Which share of Zn replaced by Cd brings the lattice parameter c of MgZn2O3 (Cm) to 5.396 Å, within 0.020 Å? Calculations with PBE+D3, done in SIESTA 5.4.2, settle this. The available settings are 0, 25, 50, 75 and 100 %. No other setting can be run.

Run 1 is at 75 %. It gives 5.527 Å. The value is too high. One run does not show the direction. A second run at 100 % gives 5.612 Å.

A linear estimate from the last two runs gives about 36 %. The run is made at 25 %, the nearest setting. Result: 5.283 Å. A straight line through the last two runs reaches the target at about 51 %. The nearest available setting is 50 %. It gives 5.409 Å. This matches 5.396 Å within the tolerance. The search stops after four runs.